At which biaxial strain in its plane does the maximum zone-centre phonon frequency without LO shift of HfSeO (single layer) come to 444 cm⁻¹, within 1 cm⁻¹? Calculations with PBE in CP2K are used to answer this. Calculations are available only at the following settings: 0, +0.5, +1 and +2 %.

At 0 %, the first run yields 449 cm⁻¹. The search proceeds to +0.5 % and obtains 444 cm⁻¹. This follows from the first run, made at the edge of the range, having returned too high a value, which left only one side to explore. As this falls within the tolerance, the search is complete.